Biaxial strain in the (001) plane at which CsTlF3 (Fm-3m) attains the wanted band gap

The biaxial strain in the (001) plane at which the band gap of CsTlF3 (Fm-3m) reaches 2.637 eV within 0.020 eV is sought. It is determined by HSE06@PBE calculations with GPAW 26.7.0. Structures relaxed beforehand with LDA were used. Calculations can be carried out only at -2, -1, 0, +1 and +2 %.

At +1 %, a value of 2.799 eV is obtained.

Since the result is too high and one run does not show the direction, -1 % is tried next. The result is 2.637 eV. This result lies within the tolerance of the target value, so no further runs were made.